This entry seeks, among 13 crystals of space group Pm-3n, one with a volume per atom of 16.8 Å³, within 0.2 Å³. The volume per atom is calculated for one candidate at a time with PBEsol in the unnamed plane-wave code. Known values of mean atomic mass for all candidates are listed below.

```
candidate  mean atomic mass (u)
V3Si                       45.2
Nb3Si                      76.7
AlMo3                      78.7
OsRe3                     187.2
Ta3Si                     142.7
AuHg3                     199.7
AlCu3                      54.4
V                          50.9
Cu3As                      66.4
Nb3Os                     117.2
V3Pd                       64.8
TiMo3                      83.9
Ti3Cu                      51.8
```

Earlier results for crystals of space group Pm-3n show that those with a higher mean atomic mass mostly have a larger volume per atom. This guides the choice among the candidates.

1. Starting with Nb3Si gives 16.2 Å³.
2. Since the result falls short of the target, TiMo3 follows, its mean atomic mass being higher at 83.9 u. The result is 15.5 Å³.
3. The rule of thumb fails for TiMo3, whose result moved away from the target. The search continues with this in mind, as mean atomic mass is not all that matters. Since the result falls short of the target, Nb3Os follows, its mean atomic mass being higher at 117.2 u. The result is 16.7 Å³.

With this result, the crystal sought has been found, and the search stops after three runs.